## Identifying a crystal with a set surface energy among films with (11-20) faces

Which of 11 films with (11-20) faces has a surface energy of 0.39 J/m², within 0.02 J/m²? We calculate surface energy for one candidate at a time, at the MACE-MPA-0 level with MACE. Earlier calculations give the mean nearest-neighbour distance of each candidate, as listed below.

```
candidate           crystal structure    film  mean nearest-neighbour distance (Å)
Ga2CO(11-20)                     P3m1   5.0 Å                               1.9322
NaBiS2(11-20)                    R-3m  12.0 Å                               2.6895
Li2IrReO6(11-20)                  R-3  10.3 Å                               1.8913
AlInSbAs(11-20)                  P3m1   8.6 Å                               2.5615
PdRuSi4(11-20)                   R-3m   4.0 Å                               2.4104
GaIn4Sb3As2(11-20)                R3m   8.9 Å                               2.6972
Y2Se2S(11-20)                   P-6m2   6.6 Å                               2.6693
NiCuSb2(11-20)                  P-3m1  14.2 Å                               2.5665
RbPb2AsBr2(11-20)               P-6m2   6.4 Å                               3.1395
Si2GeC(11-20)                     R3m   3.5 Å                               1.9359
Ni2SbTe2(11-20)              P6_3/mmc   7.8 Å                               2.4985
```

The choice of candidates relies on a trend from earlier results for films with (11-20) faces: a larger mean nearest-neighbour distance mostly goes with a lower surface energy.

The first candidate, AlInSbAs(11-20), gives a surface energy of 0.44 J/m².

Next is NaBiS2(11-20), whose mean nearest-neighbour distance of 2.6895 Å is larger. Its result is 0.40 J/m².

Matching the target of 0.39 J/m², this crystal is the one sought, found after two runs.